**Share of Hf replaced by Zr as a control on the lattice parameter c of HfB2 (P6/mmm)**

Goal: a lattice parameter c of 3.4720 Å for HfB2 (P6/mmm), within 0.0020 Å, by choice of share of Hf replaced by Zr. The runs are done with PET-OMAD-S in UPET. The calculations can be set up for the following settings and no others: 0, 33.3, 66.7 and 100 %.

A first run at 66.7 % returns 3.4883 Å. Too high, but a single point does not tell the direction. The second run, at 33.3 %, gives 3.4723 Å. The result lies within the tolerance, and the target of 3.4720 Å is met after two runs.